## Target band gap for HfSi2SnO8 (I-4m2) and the biaxial strain in the (001) plane that gets there

The question is at what biaxial strain in the (001) plane the band gap of HfSi2SnO8 (I-4m2) reaches 3.05 eV, to within 0.02 eV. It is answered by calculations with PBE in VASP. The set-up allows -3.6, -2.4, -1.2 and 0 % only, so any answer has to come from one of these.

Starting at 0 %, the result is 2.63 eV. As the opening run used the end-most setting and the result was too low, the search can only go one way from here. -1.2 % gave 2.77 eV. By a linear estimate the target sits at about -3.6 %, so the next run is at the nearest available setting, -3.6 %. Result: 3.06 eV. That is near enough to 3.05 eV. Search finished after three runs.